We look for the pressure at which CaCN2 (R-3m) has an elastic constant C11 of 126 GPa, within 1 GPa. All runs use PBEsol in Quantum ESPRESSO 7.5. Only the settings 0, 2, 4, 6 and 8 GPa are available for runs.

Run 1 at 0 GPa gives 103 GPa. Result of the first run: too low, at the end of the range of settings. The search therefore continues on the one remaining side, with 2 GPa, which gives 111 GPa. A straight line through the last two results meets the target at about 5.8 GPa, so we run at the nearest available setting, 6 GPa, and get 126 GPa. This is close enough to the target, and the search ends after three runs.

The runs described above are collected below in the order they were carried out.

| pressure (GPa) | C11 (GPa) |
|---|---|
| 0 | 103 |
| 2 | 111 |
| 6 | 126 |